**Looking for the pressure that gives Li2TaNbO6 (R-3) the wanted lattice parameter a**

We want the lattice parameter a of Li2TaNbO6 (R-3) at 5.111 Å, within 0.005 Å, and need the pressure that gets us there. Method: PBE, program: VASP 6.6.1. The available settings are limited to 0, 2, 4 and 8 GPa, and the answer must be sought among these.

We started at 2 GPa and got 5.184 Å.
The value so far is too high. Since pressure usually shortens the lattice parameters, the next run uses 8 GPa, which gives 5.112 Å.
Close enough to 5.111 Å, so we're done.